## Screening crystals that contain nitrogen for a chosen band gap

The question is which of 11 crystals that contain nitrogen has a band gap of 0.537 eV within 0.060 eV. To answer it, we calculate the band gap with LDA in CP2K 2026.2, taking the candidates one by one. The geometries entering these calculations come from a prior relaxation with PBE. The table below lists the mean atomic mass of every candidate, which is known in advance.

\begin{tabular}{lrr}
\hline
candidate & structure & mean atomic mass (u) \\
\hline
YGa3N4 & C2/m & 44.26 \\
YSc5N6 & C2/m & 33.14 \\
YIn3N4 & C2/m & 61.17 \\
GaAlN2 & P4/mmm & 31.18 \\
ZrN & NiAs type & 52.62 \\
YIn3N4 & Cmmm & 61.17 \\
Si2GeN4 & R3m & 26.40 \\
Ti4AlInN2 & P-6m2 & 45.16 \\
AlGa2In3N6 & Cm & 49.58 \\
TiMoN & I4\_1md & 52.61 \\
YScAlIn2N5 & Imm2 & 46.05 \\
\hline
\end{tabular}

Our choice is guided by earlier results for crystals that contain nitrogen, in which a higher mean atomic mass mostly went along with a smaller band gap.

1. For the first candidate, YScAlIn2N5, the band gap comes to 1.466 eV.
2. Since the result is too high, YIn3N4 (C2/m) comes next. Its mean atomic mass of 61.17 u is higher. The calculation gives 0.213 eV.
3. Since the value is too low, the search turns to a lower mean atomic mass, choosing ZrN (52.62 u). It gives 0.000 eV.
4. Contrary to the rule of thumb, ZrN took us further from the target, which shows that the mean atomic mass does not decide everything. The search goes on. As the last result is too low, we pick AlGa2In3N6, whose mean atomic mass of 49.58 u is lower, and find 0.552 eV.

This crystal thus meets the target of 0.537 eV within the tolerance, and the search is complete after four runs.